We want the lattice parameter a of CaCO3 (R-3c) at 4.936 Å, within 0.002 Å, and need the pressure that gets us there. Method: LDA, program: CP2K. The available settings are limited to 0, 2.5, 5 and 7.5 GPa, and the answer must be sought among these.

The first run, at 7.5 GPa, gives 4.928 Å.

2.5 GPa is the next setting to try, since the current value is too low and pressure usually shortens the lattice parameters. It comes out at 4.950 Å.

The linear estimate says about 5.7 GPa. We ran the nearest available setting, 5 GPa, and got 4.937 Å.

That matches 4.936 Å within the tolerance. Search finished.